Which of 11 films with (111) faces has an ionisation energy of 9.9 eV, within 0.3 eV? We calculated the ionisation energy with HSE06@PBE in GPAW 26.7.0, one candidate at a time. The structures entering these calculations had been optimized with r2SCAN.

Values of the band gap from earlier calculations are collected for all candidates in the following table.

| candidate | crystal structure | film | band gap (eV) |
|---|---|---|---|
| CdF2(111) | fluorite | 15.6 Å | 5.2 |
| Mg2Ge(111) | antifluorite | 11.0 Å | 1.0 |
| Rb2TeCl6(111) | Fm-3m | 18.3 Å | 3.4 |
| C(111) | diamond | 16.5 Å, H-capped | 3.3 |
| K2Te(111) | antifluorite | 4.8 Å | 2.6 |
| Cs2SnCl6(111) | Fm-3m | 6.2 Å | 4.4 |
| K2PtBr6(111) | Fm-3m | 17.3 Å | 2.2 |
| CaF2(111) | fluorite | 12.6 Å | 8.8 |
| Rb2SnBr6(111) | Fm-3m | 12.3 Å | 2.6 |
| Ca2Si(111) | antifluorite | 4.1 Å | 1.0 |
| Mg3P2(111) | Pn-3m | 6.9 Å | 2.1 |

Among films with (111) faces, a larger band gap has mostly been found together with a higher ionisation energy in earlier results, and the selection of candidates was guided accordingly.

The first candidate, Rb2SnBr6(111), gives an ionisation energy of 7.2 eV.

Since the result is too low, CdF2(111), whose band gap is larger at 5.2 eV, was calculated next, giving 9.9 eV.

The result for CdF2(111), 9.9 eV, lies within the tolerance, and the search ends after two runs.